# Searching among crystals of space group R3c for a crystal with a chosen maximum zone-centre phonon frequency without LO shift

Among 12 crystals of space group R3c, one with a maximum zone-centre phonon frequency without LO shift of 837.1 cm⁻¹ within 40.0 cm⁻¹ is sought. The calculations use PET-MAD-S 1.6 in UPET, one candidate at a time.

Known values of mean atomic mass for the candidates are collected below.

| candidate | mean atomic mass (u) |
|---|---|
| CaHgCl3 | 69 |
| CaHgI3 | 124 |
| LiAgH3 | 24 |
| GaInO3 | 47 |
| SrHgF3 | 69 |
| CaHgH3 | 49 |
| LiAgCl3 | 44 |
| LiNbO3 | 30 |
| CaHgF3 | 60 |
| HgPbF3 | 93 |
| ZnSiO3 | 28 |
| SrHgCl3 | 79 |

For crystals of space group R3c, earlier results indicate that maximum zone-centre phonon frequency without LO shift mostly falls where mean atomic mass is higher. The search uses this to pick candidates.

The search begins with SrHgF3, which gives 372.9 cm⁻¹. Since the result is too low, LiNbO3 is chosen next for its lower mean atomic mass of 30 u, and it gives 860.5 cm⁻¹. Here the result is within the tolerance around the target 837.1 cm⁻¹, so this is the crystal sought.